### Tuning the strain normal to the plane of Ba2SrSn3O9 (P4/mmm) by biaxial strain in the (001) plane

Target: a strain normal to the plane of 1.32 % for Ba2SrSn3O9 (P4/mmm), within 0.20 %. Parameter: biaxial strain in the (001) plane. Method: PET-MAD-S 1.6+D3(BJ) in UPET. Settings other than -3, -1.5, +1.5 and +3 % cannot be run.

Run 1 at +3 % gives -1.51 %.

So far the value is too low. It is known that a crystal that is stretched in a plane usually gets thinner across it. The next setting is therefore -1.5 %, which gives 0.87 %.

A straight line through the last two runs reaches the target at about -2.4 %. The nearest available setting is -3 %, which gives 1.84 %.

Of the available settings, -3 % and -1.5 % are neighbours whose results lie on either side of the target of 1.32 %, both outside the tolerance. -1.5 % gives the closest value, 0.87 %. The target would be reached at about -2.2 % on a straight line between the two results.

A complete list of the runs, in order of execution, follows.

| strain (%) | normal strain (%) |
|---|---|
| 3 | -1.51 |
| -1.5 | 0.87 |
| -3 | 1.84 |